Using PBEsol in VASP, we calculate the formation energy of 14 crystals of space group R3 one at a time until one reaches -2.344 eV/atom, within 0.100 eV/atom.

Previous calculations supply the volume per atom for all candidates, which the table shows.

| candidate | volume per atom (Å³) |
|---|---|
| Hf3Si3N8 | 11.5 |
| Ga3AsN2 | 14.6 |
| YTiAl2O6 | 10.2 |
| ZnGeBi2O6 | 12.2 |
| Mg2TiGeO6 | 10.0 |
| HfTiFeNiO6 | 10.6 |
| AlGa5Sb3N3 | 18.6 |
| ScAl3Ga4O12 | 9.5 |
| AlGa3Se6 | 21.1 |
| Y3Al4GaO12 | 10.0 |
| Sc3Al4GaO12 | 9.6 |
| InAg4Bi | 20.1 |
| MgHgGeSnO6 | 11.4 |
| Pd4Bi4Te3Se | 23.9 |

Earlier results on crystals of space group R3 point to a trend: where the volume per atom is larger, the formation energy is mostly higher. This trend guides the choice.

First we calculate Hf3Si3N8, which gives a formation energy of -1.303 eV/atom. Since the value lies above the target, we move to a smaller volume per atom and take ScAl3Ga4O12, at 9.5 Å³. It yields -2.583 eV/atom. The value is too low. Next comes HfTiFeNiO6, whose volume per atom of 10.6 Å³ is larger, and it gives -2.304 eV/atom. This is the crystal we are looking for, so the search stops here.